### Finding the share of Hf replaced by Zr that gives HfSe2 (CdI2 type) a wanted lattice parameter c

Using PBE+D3(BJ) in the unnamed plane-wave code, the lattice parameter c of HfSe2 (CdI2 type) is calculated at several values of the share of Hf replaced by Zr until it comes to 6.073 Å, within 0.003 Å. Possible runs are restricted to the settings 0, 25, 50, 75 and 100 %.

A first calculation at 75 % gives 6.047 Å. That is lower than wanted, but from one run the direction is unclear. A run at 50 % gives 6.060 Å. Drawing a straight line through the last two points puts the target near 25 %. We run at 25 %, the closest setting, and get 6.072 Å. The result falls within the tolerance. No further runs are needed.